**A target density among crystals of space group P3m1**

The goal is to find, among 13 crystals of space group P3m1, a crystal whose density is 4.442 g/cm³ to within 0.200 g/cm³. The density was computed with PET-OMAD-S in UPET, candidate by candidate. For each candidate, the mean atomic mass is already available:

```
candidate    mean atomic mass (u)
Al3Ga2BAs6                   56.7
B8Sb3As4N                    47.8
AlIn2Sb2As                   95.8
Zr2Si4Ge3C3                  45.7
VWCO                         65.7
Al3Sb2As                     66.6
Cd3Se2S                      87.9
CuAgAuSn                    121.8
ZrSiGeC                      51.0
AlAg                         67.4
HgPbSe2                     141.4
TaWMo3P5                     80.8
PdPtSbAs                    124.5
```

Among crystals of space group P3m1, the earlier data show mean atomic mass and density mostly rising together: a higher mean atomic mass usually means a higher density. The choice of candidates follows that. Starting with TaWMo3P5, the calculated density is 9.334 g/cm³. Since the result is above the target, I picked a crystal with a lower mean atomic mass, B8Sb3As4N with 47.8 u, and got 5.564 g/cm³. That's too high, so next is a crystal with a lower mean atomic mass: Zr2Si4Ge3C3, at 45.7 u. It gives 4.362 g/cm³. This crystal fits 4.442 g/cm³, which means the search is over after three runs.